This search looks for a crystal with an ionisation energy of 5.802 eV, within 0.100 eV, among 9 films with (11-20) faces that contain phosphorus. Each candidate is calculated separately with r2SCAN as implemented in the unnamed code. Before these calculations, all structures were relaxed with PBE. For each candidate, the band gap from earlier calculations is given in the following table.

| candidate | crystal structure | film | band gap (eV) |
|---|---|---|---|
| GaIn4P5(11-20) | R3m | 8.3 Å | 1.640 |
| In2SbP(11-20) | P3m1 | 8.9 Å | 1.257 |
| Ga3InP4(11-20) | P3m1 | 5.9 Å | 1.373 |
| Cs4PBr(11-20) | R-3m | 9.4 Å | 0.248 |
| In2AsP(11-20) | R3m | 4.3 Å | 2.000 |
| AlGaPN(11-20) | R3m | 7.0 Å | 0.918 |
| In4P3N(11-20) | R3m | 4.1 Å | 1.888 |
| BaCaGa4P4(11-20) | P-3m1 | 7.9 Å | 0.299 |
| Ga5AsP4(11-20) | R3m | 3.9 Å | 2.119 |

Earlier results show that for films with (11-20) faces that contain phosphorus the ionisation energy is mostly higher when the band gap is larger. The choice of candidates follows this trend. The search begins with AlGaPN(11-20), which gives 4.970 eV. As the result lies below the target, Ga3InP4(11-20) is chosen next for its larger band gap of 1.373 eV. It yields 5.815 eV. This meets the target within the tolerance, and the crystal sought is thus identified.